Matching a wanted Fermi velocity within crystals that contain carbon

Among 8 crystals that contain carbon, we look for a Fermi velocity of 9.7 ×10⁵ m/s within 0.1 ×10⁵ m/s, calculating one candidate after another with PW91 in FLEUR. The crystal structures had been relaxed with LDA before these calculations.

The table below lists the mean atomic mass of each candidate, which is already known:

| candidate | structure | mean atomic mass (u) |
|---|---|---|
| TaC | rock salt | 96.5 |
| TaC | zinc blende | 96.5 |
| TiVCN | P4/mmm | 31.2 |
| VC | rock salt | 31.5 |
| NbC | rock salt | 52.5 |
| TiCrCN | P4/mmm | 31.5 |
| ZrTaC2 | R-3m | 74.0 |
| TiMoCN | P4/mmm | 42.5 |

The choice is guided by earlier results for crystals that contain carbon: where the mean atomic mass is higher, the Fermi velocity is mostly higher as well. The first candidate is NbC, and its Fermi velocity comes out as 8.2 ×10⁵ m/s. Since the value is below the target, we turn to ZrTaC2, with a higher mean atomic mass of 74.0 u. It returns 7.3 ×10⁵ m/s. Against the rule of thumb, ZrTaC2 took the value further from the target. The mean atomic mass alone does not decide the outcome, and we go on. Since the value is below the target, we turn to TaC (rock salt), with a higher mean atomic mass of 96.5 u. It returns 9.7 ×10⁵ m/s. This is within the tolerance, so this crystal is the one sought.